Finding the thickness of a film with (110) faces that gives AlP (zinc blende) the wanted band gap

The question here is which thickness of a film with (110) faces gives AlP (zinc blende) a band gap of 1.11 eV, within 0.01 eV, and we settled it with PBEsol calculations in Quantum ESPRESSO. Calculations are available only at 3.9, 7.7, 11.6 and 15.5 Å, so the answer is limited to these settings.

We started at 3.9 Å, which gives 2.19 eV. With the first run at an extreme setting giving too high a value, there was only one way to go, and 11.6 Å was run next, giving 1.14 eV.

Since the value moved toward the target without reaching it, we went on to 15.5 Å, which yields 1.11 eV. That settles it: 15.5 Å gives 1.11 eV, which meets the target.